# Selecting from crystals of two elements by minimum direct gap

With PBE+D3 in Quantum ESPRESSO, the minimum direct gap of 9 crystals of two elements is calculated in turn to find one within 0.070 eV of 0.454 eV. Relaxation of the structures was done separately, with PBE.

Known values of mean atomic mass for the candidates:

| candidate | structure | mean atomic mass (u) |
|---|---|---|
| InP | zinc blende | 72.90 |
| SiC | P3m1 | 20.05 |
| Sn3N4 | I-43d | 58.88 |
| CdS | zinc blende | 72.23 |
| SnO2 | I4_1/amd | 50.24 |
| ZnO | wurtzite | 40.69 |
| CdTe | wurtzite | 120.00 |
| La2O3 | P6/mmm | 65.16 |
| In2O3 | P6/mmm | 55.53 |

Among crystals of two elements, a higher mean atomic mass mostly goes with lower values of minimum direct gap, according to earlier results. The search uses this.

The first candidate is ZnO, with a minimum direct gap of 0.751 eV.

This is above the target. A candidate with a higher mean atomic mass should help, and SnO2 has one, at 50.24 u. Its result is 1.621 eV.

SnO2 does not follow the rule of thumb: its result is further from the target. Other factors besides the mean atomic mass play a part, and the search continues. With the last result too high, InP is chosen next for its higher mean atomic mass of 72.90 u. Its calculation gives 0.423 eV.

Being close enough to 0.454 eV, this crystal ends the search.